The aim is to find which of 11 crystals of three elements has a refractive index of 1.680, within 0.040. The refractive index is calculated for one candidate at a time with PBE in Quantum ESPRESSO.

Values of minimum direct gap from earlier calculations are collected for all candidates in the following table.

```
candidate,minimum direct gap (eV)
Ga3AlN4 (P3m1),2.16
CaClF (P4/nmm),5.68
LiNO3 (R-3c),3.42
Na2MoO4 (spinel),4.37
LiGaC (P6_3/mmc),1.49
BaSr3F8 (Pm-3m),6.67
K2CO3 (P6_3/mmc),3.31
RbKCl2 (P4/mmm),4.92
PbZrO3 (cubic perovskite),2.45
RbZnF3 (cubic perovskite),4.86
CsK3Cl4 (Pm-3m),4.61
```

Earlier results for crystals of three elements show that those with a larger minimum direct gap mostly have a lower refractive index. This was used to guide the choice of the next candidate.

RbZnF3 is calculated first, with a result of 1.577.

The result is below the target, so we choose a crystal with a smaller minimum direct gap, namely CsK3Cl4 (4.61 eV). It gives 1.520.

CsK3Cl4 moves the result away from the target instead of closer, so other factors besides the minimum direct gap matter. The search goes on. Since the value is too low, the next candidate is Na2MoO4, with a smaller minimum direct gap of 4.37 eV. Its result is 1.692.

This crystal is therefore the one the search was looking for.